Adjusting biaxial strain in the (001) plane to obtain a given density for MgSc2S4 (spinel)

The aim is to find, by calculation with PET-OMat-S in UPET, the biaxial strain in the (001) plane for which the density of MgSc2S4 (spinel) equals 2.69 g/cm³ within 0.01 g/cm³. Calculations are available at -3, -1.5, 0, +1.5 and +3 % and at no other settings.

The first run, at +1.5 %, gives 2.60 g/cm³. It is known that stretching a crystal usually lowers its density. Given a value that is too low, the search turns to 0 %, where the result is 2.63 g/cm³. Fitting a straight line to the last two runs gives an estimate of about -3.0 % for the target. With -3 % as the nearest available setting, the result is 2.69 g/cm³. The target of 2.69 g/cm³ is thereby met within the tolerance, after three runs in all.